### Finding the strain along [0001] under uniaxial stress that gives VTe2 (CdI2 type) a desired volume per atom

At which strain along [0001] under uniaxial stress does the volume per atom of VTe2 (CdI2 type) come to 23.4 Å³, within a tolerance of 0.1 Å³? To answer this, a series of PBE+D3(BJ) calculations was run in VASP. Calculations are available only at 0, +1, +2 and +3 %, so the answer can be given only in terms of these settings.

Starting at +1 %, the first run returns 23.6 Å³. The present value is too high. Given that stretching a crystal usually gives it more volume, the appropriate step is towards 0 %, and the run at that setting returned 23.4 Å³. The result is thus within the tolerance, which concludes the search after two runs.